This search asks which of 11 crystals of space group I4/mmm has a density of 6.868 g/cm³ to within 0.200 g/cm³. Candidates are calculated one by one with optB88-vdW, using SIESTA 5.4.2.

The known mean atomic mass of each candidate is given in the following table.

| candidate | mean atomic mass (u) |
|---|---|
| Na5Au3O4 | 64.15 |
| TaSi2 | 79.04 |
| CsO2 | 54.97 |
| TiGa3 | 64.26 |
| NiCu2Ag | 73.41 |
| Al3Mo | 44.22 |
| LuGa2Ni2C | 73.97 |
| NbSi2 | 49.69 |
| SrGe2 | 77.63 |
| In | 114.82 |
| VSi2 | 35.70 |

The choice is guided by a trend seen in earlier results for crystals of space group I4/mmm: a higher mean atomic mass mostly means a higher density.

First we calculate VSi2 and obtain 4.513 g/cm³. The result is below the target. Next is Na5Au3O4, with a higher mean atomic mass of 64.15 u, which gives 6.745 g/cm³. The search ends here, since this crystal is the one sought.